A search of crystals that contain tantalum for a given effective electron mass

Task: find which of 15 crystals that contain tantalum has an effective electron mass of 1.31 mₑ, within 0.06 mₑ. Effective electron mass is calculated one candidate at a time with PBEsol in VASP.

Earlier calculations give the band gap for each candidate:

| candidate | structure | band gap (eV) |
|---|---|---|
| LiTaO3 | C2/m | 4.16 |
| TaTl3Se4 | I-43m | 2.01 |
| Ta3AgO8 | Pmmn | 1.46 |
| SrLi2TaNbO7 | Cmcm | 1.81 |
| Ta2O5 | C2/c | 3.09 |
| Li2TaSbO6 | R-3 | 3.05 |
| ScTaSn2O6 | Pmm2 | 1.92 |
| NaTaO3 | R-3 | 4.64 |
| TaAlN2O | C2/m | 1.23 |
| TaV2BiO10 | P4 | 0.44 |
| TaNb2AsO10 | P4mm | 0.93 |
| Na3TaNb2O9 | Cm | 2.11 |
| Ta2Te2O9 | Fdd2 | 2.75 |
| KLiTa2O6 | Pmm2 | 2.10 |
| K3TaO8 | I-42m | 3.16 |

Among crystals that contain tantalum, a larger band gap has mostly gone with a larger effective electron mass in earlier results. The search uses this to choose candidates.

Candidate one, TaV2BiO10, yields 1.12 mₑ. The value is too low. TaNb2AsO10, whose band gap is larger at 0.93 eV, gives 0.38 mₑ. For TaNb2AsO10, the result departs from the target despite its band gap. The search goes on. To raise the value, Li2TaSbO6 (band gap 3.05 eV, so larger) is tried: 0.64 mₑ. To raise the value, NaTaO3 (band gap 4.64 eV, so larger) is tried: 1.94 mₑ. From a straight line through the last two points, the target lies at a band gap of roughly 3.87 eV. LiTaO3, with 4.16 eV, comes closest and gives 1.29 mₑ. That meets the target within the tolerance. This crystal is the one sought, and the search ends here.